## Matching a desired mean nearest-neighbour distance across crystals with the rock-salt structure

The question here is which of 11 crystals with the rock-salt structure has a mean nearest-neighbour distance of 2.982 Å, within 0.040 Å, with the mean nearest-neighbour distance calculated for one candidate at a time at the optB88-vdW level in VASP.

The following table records the mean atomic mass, already known for every candidate.

```
candidate,mean atomic mass (u)
CdTe,120.00
MgS,28.18
LaBi,173.94
HfC,95.25
ScBi,126.97
YBi,148.94
NaCl,29.22
HfN,96.25
InSe,96.90
CdS,72.23
TiN,30.94
```

Earlier results for crystals with the rock-salt structure show that those with a higher mean atomic mass mostly have a larger mean nearest-neighbour distance, and this trend guided the choice of candidates.

The first candidate is CdS, whose mean nearest-neighbour distance comes out as 2.747 Å.

The value lies below the target, which points to a candidate whose mean atomic mass is higher. For InSe, with 96.90 u, the result is 2.961 Å.

As this result meets the target within the tolerance, this crystal is the one being looked for, and the search was complete after two runs.